The aim is to find the pressure that brings the lattice parameter a of ZnS (P6_3mc) to 3.7646 Å within 0.0030 Å. We calculate this with PBEsol in the unnamed plane-wave code. We compute this quantity only at 0, 1.5, 3 and 4.5 GPa.

Starting at 0 GPa, we obtain a value of 3.7857 Å. So far the value is too high. The known trend that pressure usually shortens the lattice parameters points toward 3 GPa, and the run there produces 3.7411 Å.

The straight line through the two most recent points crosses the target at roughly 1.4 GPa. Running at 1.5 GPa, as close as the settings allow, gives 3.7626 Å. This run satisfies the tolerance and completes the search.